I search for the strain along [1-100] under uniaxial stress that brings the uniaxial stress of SiGe (wurtzite) to 1.58 GPa ± 0.30 GPa, calculating with r2SCAN in the unnamed code. Available settings: -2, -1, +1 and +2 %. Calculations at other settings are not possible.

At +2 %, the result is 3.25 GPa.

My current result is too high, and more stretching needs more tensile stress. I therefore chose −1 % and obtained −1.69 GPa.

Fitting a straight line to the last two runs, I expect the target near +1.0 %. The run at +1 %, the nearest option, gives 1.65 GPa.

It matches the target of 1.58 GPa within the tolerance. Search complete.